### Screening crystals with the antifluorite structure for a given bulk modulus

A bulk modulus of 58.1 GPa, within 2.0 GPa, is sought among 11 crystals with the antifluorite structure. Candidates are calculated one after another with PET-MAD-S 1.6 in UPET 0.3.1. The following table shows the formation energy for each candidate, taken from earlier calculations.

| candidate | formation energy (eV/atom) |
|---|---|
| Zn2Si | 0.14 |
| Zn2Pt | -0.42 |
| In2Au | -0.29 |
| Ga2Au | -0.24 |
| Mg2Ge | -0.36 |
| Zn2Ge | 0.06 |
| Zn2Sn | 0.15 |
| Be2C | -0.32 |
| In2Pt | -0.61 |
| Mg2Si | -0.21 |
| Al2Pd | -0.62 |

Among crystals with the antifluorite structure, a higher formation energy mostly goes with a lower bulk modulus, according to earlier results. The search made use of this. The first calculation, for Zn2Si, gives 73.0 GPa. The result is above the target. So the next candidate has a higher formation energy: Zn2Sn, at 0.15 eV/atom. It gives 58.9 GPa. This crystal is the one sought. The search needed two runs in total.